### Setting the volume per atom of Hf2Ti3C2N3 (I4/mmm) by adjustment of the biaxial strain in the (001) plane

Calculations with Quantum ESPRESSO, using PBE, are employed to determine the biaxial strain in the (001) plane at which the volume per atom of Hf2Ti3C2N3 (I4/mmm) equals 11.168 Å³ to within 0.020 Å³. Calculations are, however, available only at 0, +0.8, +1.6 and +2.4 %, so the answer must be drawn from these settings alone.

Starting at 0 %, one obtains 10.893 Å³. Because stretching a crystal usually gives it more volume, a value that is too low indicates which side of the range to explore. The next run, at +0.8 %, yields 11.033 Å³. Taking the last two results to lie on a straight line gives an estimate of about +1.57 %, and the run is made at the nearest available setting, +1.6 %. It gives 11.174 Å³. This agrees with the target of 11.168 Å³ to within the tolerance, and the search ends after three runs.